Identifying a crystal of suitable shear modulus among crystals that contain gallium

To find a shear modulus of 56 GPa within 2 GPa among 10 crystals that contain gallium, the candidates are calculated one by one with PET-OMat-S in UPET 0.3.1.

The formation energy of the candidates, as obtained in earlier calculations, is summarised in the following table.

```
candidate,structure,formation energy (eV/atom)
GaIn3Sb3N,Pm,0.054
La12AlGaAs2,I4/mmm,-0.384
TiGa2Ag,P-6m2,-0.200
Ga3InSbAs3,Amm2,-0.203
GaIn5Sb6,P3m1,-0.106
Ga8AuSb,C222,-0.034
Ti3Ga2Pd3B,Amm2,-0.472
ZnGaCuS3,Cm,-0.643
AlGa4In3N8,Pm,-0.376
Al5Ga2InAs6P2,Pm,-0.433
```

Among crystals that contain gallium, a higher formation energy mostly goes with a smaller value of shear modulus, according to earlier results. The search makes use of this. Starting with GaIn5Sb6, the shear modulus is found to be 19 GPa. Too low a value calls for a lower formation energy, so Ti3Ga2Pd3B (-0.472 eV/atom) follows. It gives 56 GPa. This crystal fulfils the condition, which concludes the search.